The mean nearest-neighbour distance of Li3N (P6/mmm) was calculated with VASP 6.6.1 at the PBE level for several values of the biaxial strain in the (0001) plane, until a value of 2.0263 Å was reached within 0.0010 Å. No runs are possible at settings other than -1, 0, +1 and +2 %.

At 0 %, a value of 2.0163 Å was obtained.

The value obtained so far was too low. Since stretching a crystal usually moves its atoms apart, the search moved to +2 %, which gave 2.0354 Å.

Linear estimation from the last two runs gives approximately +1.0 %. The calculation was therefore performed at +1 %, the nearest setting available, and gave 2.0259 Å.

Agreement within the tolerance was thereby reached after three runs, and the search was ended.